# A screen of crystals that contain titanium for a target formation energy

The question here is which of 15 crystals that contain titanium has a formation energy of -1.4957 eV/atom to within 0.1000 eV/atom. We calculate the formation energy candidate by candidate with PBE, using Quantum ESPRESSO 7.5. Earlier calculations give the mean nearest-neighbour distance for every candidate, as summarised in the following table.

| candidate | structure | mean nearest-neighbour distance (Å) |
|---|---|---|
| TiAl | Pmm2 | 2.8075 |
| Ti4Co5Pt | P4/mmm | 2.5019 |
| Ti3CN2 | Immm | 2.1285 |
| TiTaSi4 | Amm2 | 2.5188 |
| HfTi4N5 | Immm | 2.1319 |
| Hf2TiSi3C6 | P31m | 1.9469 |
| NaTi2BiO6 | P4mm | 1.9582 |
| TiAs | rock salt | 2.5938 |
| Ti2NbN3 | P-3m1 | 2.1362 |
| ZrTi2C3 | Immm | 2.1967 |
| TiNbP2 | Imm2 | 2.5151 |
| Hf2TiMoN4 | R3m | 2.1946 |
| LaYTi2O6 | P4/mmm | 2.1089 |
| Sr2ZrTiO6 | I4/m | 2.1225 |
| TiSiO4 | P-42_1m | 1.8145 |

Earlier results for crystals that contain titanium show that those with a larger mean nearest-neighbour distance mostly have a higher formation energy, and we use this to guide the choice among them.

Calculating Ti4Co5Pt first, we find a formation energy of -0.3138 eV/atom.

This is too high, so we turn to a crystal with a smaller mean nearest-neighbour distance: Hf2TiMoN4, whose mean nearest-neighbour distance is 2.1946 Å. It gives -1.3068 eV/atom.

The last two results, joined by a straight line, suggest a mean nearest-neighbour distance of about 2.1361 Å. Among the remaining crystals, Ti2NbN3 with 2.1362 Å is closest. Its result is -1.4985 eV/atom.

The result falls within the tolerance, so this is the crystal the search was after.